The biaxial strain in the (0001) plane at which Al2GeSnO6 (R3) reaches a chosen band gap

The task is to find the biaxial strain in the (0001) plane at which Al2GeSnO6 (R3) has a band gap of 1.23 eV, to within 0.01 eV. The band gap is calculated with PBEsol in Quantum ESPRESSO. Only the settings -1.2, 0, +1.2 and +2.4 % are available for the runs, so the answer has to be one of these.

The first run, at 0 %, gives 1.39 eV.

The value lies above the target, but from one run we cannot tell which way to move. A run at +2.4 % gives 1.23 eV.

Since this value lies within the tolerance, no further run is needed.